Progress on finding the biaxial strain in the (0001) plane that gives ZrWS4 (P-6m2) the wanted in-plane stress

We have been determining, by calculation with PBE+D3(BJ) in VASP, which biaxial strain in the (0001) plane gives ZrWS4 (P-6m2) an in-plane stress of −5.0 GPa to within 0.5 GPa. The set of settings we were able to run comprises -2, -1, +1 and +2 % and nothing else.

At +2 %, the first calculation returned 4.3 GPa.

Since more stretching needs more tensile stress, and the value found so far was too high, the search shifted to −1 %, where the result was −2.6 GPa.

Drawing a straight line through the two most recent results puts the target near −2.0 %. We therefore chose −2 %, which is as close as the settings allow, and found −5.2 GPa.

Since this is within the tolerance, the search was complete.